# The defect formation energy of point defects in crystals that contain niobium and the search for a match

Which of 13 point defects in crystals that contain niobium comes to a defect formation energy of 1.796 eV, within 0.200 eV, is found by calculating the candidates one after another with PBE in the unnamed plane-wave code.

The starting point is the maximum shift of a host atom of each candidate, which earlier calculations have already supplied:

```
candidate  crystal structure                                                                               defect  max. shift of a host atom (Å)
Ba2ZrNbO6             P4/mmm                                  O vacancy (next to 1 Nb and 1 Zr), cell of 29 atoms                           0.05
TaNb3C3                  R3m  C vacancy (site 1 of 3), +1.5% biaxial strain in the (0001) plane, cell of 27 atoms                           0.08
NbReSi                 P-62m                                           Si vacancy (6-fold site), cell of 26 atoms                           0.11
Nb2CN                   Imm2                                                    N-on-C antisite, cell of 32 atoms                           0.01
Ta5NbN3                   Cm                                    Nb-on-Ta antisite (site 3 of 3), cell of 27 atoms                           0.01
HfNbN2                  Pmma                                                  Nb-on-Hf antisite, cell of 32 atoms                           0.03
ZrNbN2                 P-6m2                                                  Zr-on-Nb antisite, cell of 36 atoms                           0.04
NbN                  WC type                                                          N vacancy, cell of 53 atoms                           0.02
Ta2NbVN4                  Cm                                     V-on-Ta antisite (site 1 of 2), cell of 24 atoms                           0.04
TiNbSiGe                  Cm                                                         Ti vacancy, cell of 31 atoms                           0.13
TaNbAsP                 Imm2                                                  Ta-on-Nb antisite, cell of 36 atoms                           0.00
NbCu3Se3S                R3m                                                          S vacancy, cell of 31 atoms                           0.14
TaNb3AsP3               Pmm2                           Ta-on-Nb antisite (next to 2 As and 4 P), cell of 32 atoms                           0.00
```

Among point defects in crystals that contain niobium, a larger maximum shift of a host atom has mostly gone together with a higher defect formation energy in earlier results, and the search makes use of this. The calculation for the V-on-Ta antisite in Ta2NbVN4, the first candidate, gives 0.170 eV. The result is below the target. Turning to a crystal with a larger maximum shift of a host atom, we pick the C vacancy in TaNb3C3 (0.08 Å) and get 1.799 eV. That result lies within the tolerance, which makes this crystal the one being sought. The search ends after two runs.